Biaxial strain in the (0001) plane needed to reach a target strain normal to the plane in Na2TaNbO6 (R3)

Using PBE in the unnamed plane-wave code, we determine at which biaxial strain in the (0001) plane the strain normal to the plane of Na2TaNbO6 (R3) comes to 2.45 %, within 0.20 %. The data set covers the settings -3, -1.5, +1.5 and +3 % and no others.

At +1.5 %, the starting point, the result is -0.90 %.

Because a crystal that is stretched in a plane usually gets thinner across it, a result that is too low tells us which side to search on. The next run uses -1.5 % and gives 1.07 %.

From the last two runs, a linear estimate places the target at roughly -3.6 %. The next run is at -3 %, the closest available setting, and yields 2.31 %.

This meets the target within the tolerance, and the search stops after three runs.

For reference, the runs described in this section are listed below in the order they were performed.

```
strain (%)  normal strain (%)
1.5                     -0.90
-1.5                     1.07
-3                       2.31
```